The aim was to identify the share of Sn replaced by Ge at which WSnO5 (Cm) has a lattice parameter c of 6.9720 Å, within 0.0200 Å. To this end, PBEsol calculations were carried out with the unnamed plane-wave code. No runs are possible at settings other than 0, 33.3, 66.7 and 100 %.

At 100 %, a value of 6.7685 Å was obtained. The first run was performed at an end of the range of settings and fell short of the target. The remaining candidates therefore lay on one side only, and the calculation was repeated with 66.7 %, giving 6.8836 Å. A straight line through the last two runs reaches the target at about 41 %. The nearest available setting, 33.3 %, gave 6.9839 Å. The deviation from the target of 6.9720 Å is smaller than the tolerance, and the search was stopped at this point.